**Looking through crystals that contain caesium for the effective electron mass we are after**

The goal is an effective electron mass of 0.67 mₑ, within 0.02 mₑ. The candidates are 10 crystals that contain caesium. We compute them one by one using PBEsol in VASP 6.6.1. We start from what earlier calculations give us. That is the band gap of every candidate, listed below.

| candidate | band gap (eV) |
|---|---|
| CsRbZn2Br6 (P-6m2) | 3.1 |
| CsSr2AsCl2 (P-6m2) | 0.5 |
| CsLuHf2O6 (Pmm2) | 4.0 |
| CsSb4F13 (I-4) | 4.5 |
| Cs2PbO3 (Cmc2_1) | 1.6 |
| Cs2HgS2 (Pbam) | 2.2 |
| Cs2Rb2CuIrC4 (P3m1) | 0.8 |
| CsRbPdCl6 (F-43m) | 1.3 |
| Cs3LiBr4 (Pm-3m) | 3.5 |
| Cs4ZnAsP (R3m) | 0.8 |

For crystals that contain caesium, a larger band gap mostly goes with a larger effective electron mass. That is what earlier results show. So it guides which candidate we pick.

1. First up is CsSb4F13, which gives 1.87 mₑ.
2. That is too high. So we want a crystal whose band gap is smaller. We take Cs2Rb2CuIrC4, with a band gap of 0.8 eV. It gives 0.39 mₑ.
3. Draw a straight line through the last two results. It puts the target at a band gap of about 1.5 eV. Of the crystals left, Cs2PbO3 comes nearest, at 1.6 eV. It gives 0.45 mₑ.
4. We fell short. So we pick Cs2HgS2, which has a larger band gap of 2.2 eV. The result is 0.54 mₑ.
5. Use the last two results for a linear estimate. It gives a band gap near 3.1 eV. The best match left is CsRbZn2Br6, at 3.1 eV, which gives 0.72 mₑ.

Start with the rule that guided the search. Combined with our results, it says the band gap should lie between 2.2 eV and 3.1 eV. Then compare that with the candidates still untried. There is no overlap. The nearest we came was 0.72 mₑ, for CsRbZn2Br6. So we stop here without finding the crystal we wanted.